We determine the strain along [001] under uniaxial stress at which the mean nearest-neighbour distance of CoPd2PtSi4 (Pm) reaches 2.3748 Å within 0.0005 Å, using PBE calculations in VASP 6.6.1. The accessible settings are limited to -0.75, 0, +0.75 and +1.5 %.

Initially, at +1.5 %, the value is 2.3816 Å. Physical reasoning sets the next step: stretching a crystal usually moves its atoms apart. As the value is too high, the search continues at +0.75 % and obtains 2.3781 Å. Following a straight line through the latest pair of runs points to roughly +0.04 %. The calculation at 0 % returns 2.3748 Å. This lies within the tolerance of the target, so the search ends after three runs.